Strain along [0001] under uniaxial stress as a handle on the minimum direct gap of Si3Ge3N8 (P-6)

For Si3Ge3N8 (P-6), we want the strain along [0001] under uniaxial stress that gives a minimum direct gap of 4.304 eV within 0.010 eV. Calculations with HSE06@PBE in GPAW settle this. Structure relaxation had been done separately, with PBE. Keep in mind that runs can be done only at -2, -1, 0, +1 and +2 %.

We start at 0 % and obtain 4.372 eV. We are above the target and cannot yet tell which way to move, so we run at +1 %. The result is 4.331 eV. A straight line through the two latest results hits the target at about +1.7 %. The closest setting is +2 %, with a result of 4.279 eV. The search stops without a setting that hits 4.304 eV within the tolerance. The results for the neighbouring settings +1 % and +2 % bracket the target, and +2 % is the closer of the two, at 4.279 eV. A linear estimate places the target at roughly +1.5 %.